## Matching a required maximum zone-centre phonon frequency without LO shift within crystals that contain cobalt

I want to find which of the 14 crystals that contain cobalt reaches a maximum zone-centre phonon frequency without LO shift of 251 cm⁻¹, within 6 cm⁻¹. To answer this I calculate one candidate at a time with PET-OMat-S in UPET. For each candidate I already have the mean atomic mass:

| candidate | mean atomic mass (u) |
|---|---|
| CoAg2Sn2 (P-6m2) | 102.42 |
| CoPtRu2Si8 (P2/m) | 56.74 |
| TiCo8W3 (P-4m2) | 89.24 |
| CoPt (NiAs type) | 127.01 |
| Fe9Co5Ni2 (P4/mmm) | 57.17 |
| MnFe5Co2Ni2 (P4/mmm) | 56.94 |
| CoNiSi2Ge2 (R-3m) | 53.18 |
| Zr2Co2SbP (R3m) | 75.51 |
| MnFeCoSn (F-43m) | 72.11 |
| MnCoB2 (Amm2) | 33.87 |
| Co5RuW2 (Amm2) | 95.43 |
| Co2Ni2Pt (R-3m) | 86.07 |
| Zr2Ti2CoPt (C2/m) | 88.70 |
| CoNiRuSi6 (P3m1) | 43.02 |

Earlier results for crystals that contain cobalt show that those with a higher mean atomic mass mostly have a lower maximum zone-centre phonon frequency without LO shift. This relation guides the choice among the candidates.

The first calculation, for CoNiSi2Ge2, gives a maximum zone-centre phonon frequency without LO shift of 308 cm⁻¹. That is too high, so the next candidate should have a higher mean atomic mass. I chose MnFeCoSn, whose mean atomic mass is 72.11 u. It gives 248 cm⁻¹. That matches the target of 251 cm⁻¹, and the search ends after two runs.